The question is at which biaxial strain in the (001) plane the volume per atom of Zr2TiPb3O9 (Pm) reaches 14.14 Å³, within 0.01 Å³. Calculations with SevenNet-0+D3(BJ) in SevenNet are used to answer it. Calculations are available only at -2, -1, 0 and +1 %.

The first setting tried is 0 %. It gives 14.28 Å³. Because stretching a crystal usually gives it more volume, the search can respond to a value that is too high in a definite way. It continues with -2 %. That run gives 14.11 Å³. The target lies between the results at -2 % and 0 %. The next run is therefore at -1 %, between the two. It gives 14.14 Å³. This meets the target of 14.14 Å³ within the tolerance. Three runs were needed in total.